**Finding the strain along [0001] under uniaxial stress that gives CdS (wurtzite) a chosen phonon-limited electron mobility at 300 K across the stress**

This part searches for a value of the strain along [0001] under uniaxial stress that brings the phonon-limited electron mobility at 300 K across the stress of CdS (wurtzite) to 381.25 cm²/(V s). Results within 0.50 cm²/(V s) count as a match. The method is r2SCAN, and the program is VASP. The mobility also draws on other calculations: HSE06 bands from VASP, and GGA electron–phonon couplings from Quantum ESPRESSO. The set of possible settings is 0, +1, +2 and +3 %, and no others can be run.

I started at +1 %. This gives 388.63 cm²/(V s).

This is too high. One result is not enough to tell which way to change the setting. I therefore tried +2 %, which gives 382.13 cm²/(V s).

The direction of the last step was correct. It was just too small. A run further on, at +3 %, gives 380.97 cm²/(V s).

The result matches 381.25 cm²/(V s) within the tolerance. So the search stops after three runs.

Between the runs, an interpolation puts exactly 381.25 cm²/(V s) at about +2.76 %.